### The biaxial strain in the (010) plane required for a target in-plane stress in NiSbTe4 (P2/m)

A series of PBE+D3(BJ) calculations with GPAW was used to identify the biaxial strain in the (010) plane at which the in-plane stress of NiSbTe4 (P2/m) comes to 0.891 GPa, within 0.200 GPa. Calculations are available only at the following settings: -1.6, -0.8, +0.8 and +1.6 %.

The first setting, +1.6 %, gives a value of 1.545 GPa. Because more stretching needs more tensile stress, a value that is too high indicates on which side the target lies. The next run was therefore made at -0.8 % and yielded -0.890 GPa. Drawing a straight line through the two most recent runs gives an estimate of about +0.96 %. The nearest setting available is +0.8 %, which yields 0.814 GPa. With the target of 0.891 GPa reproduced within the tolerance, the search is complete.